Finding the biaxial strain in the (0001) plane that gives InP (wurtzite) a target density

For InP (wurtzite), I searched for the biaxial strain in the (0001) plane that brings the density to 4.68 g/cm³ ± 0.01 g/cm³. All runs used PBE+D3(BJ) in SIESTA 5.4.2. In this setup, runs are possible only at -2, -1, 0, +1 and +2 %.

Starting point: 0 %, result 4.65 g/cm³. So far the result is too low. It is known that stretching a crystal usually lowers its density. On that basis I continued with −1 %, which gave 4.72 g/cm³. I found no setting that gives 4.68 g/cm³ within the tolerance. The settings −1 % and 0 % are adjacent, and their results lie on either side of the target without reaching it. Of the two, 0 % comes closest with 4.65 g/cm³. Interpolating linearly, the target would be reached at about −0.4 %.